**Exercise: a search through crystals of three elements for a chosen longitudinal speed of sound**

Which of 10 crystals of three elements has a longitudinal speed of sound of 6.28 km/s, within 0.20 km/s? We calculate the longitudinal speed of sound with PET-OMat-S in UPET, one candidate at a time.

The following table shows the mean nearest-neighbour distance for all candidates, known from earlier calculations.

| candidate | structure | mean nearest-neighbour distance (Å) |
|---|---|---|
| Ga4CdAu | Pmn2_1 | 2.69 |
| HfTa2N3 | P2/m | 2.21 |
| CoNi3B4 | Pm | 1.96 |
| CrFeSb2 | P-3m1 | 2.64 |
| CuPd2Sb | P3m1 | 2.64 |
| Ru3Te5Se | Cm | 2.60 |
| Al3InCu2 | Fmm2 | 2.59 |
| Co2PCl | P-4m2 | 2.22 |
| HfVN2 | P-6 | 2.06 |
| Zr4CN3 | Pm-3m | 2.31 |

For crystals of three elements, a larger mean nearest-neighbour distance mostly goes with a lower longitudinal speed of sound, according to earlier results. This helps us decide which candidate to try.

Starting with Co2PCl, we get a longitudinal speed of sound of 4.70 km/s. Too low. Next is CoNi3B4, whose mean nearest-neighbour distance is smaller, at 1.96 Å. Its result is 7.57 km/s. A linear estimate gives a mean nearest-neighbour distance of about 2.08 Å for the target. The nearest remaining candidate is HfVN2 (2.06 Å), which gives 6.52 km/s. The result is above the target. We therefore pick a crystal with a larger mean nearest-neighbour distance, HfTa2N3 (2.21 Å), and get 5.17 km/s. This is where the search stops without a match. Going by the results so far and the rule we used to pick candidates, the crystal we want should have a mean nearest-neighbour distance between 2.06 Å and 2.21 Å. None of the untried candidates falls in that window. The closest we got was HfVN2, with 6.52 km/s.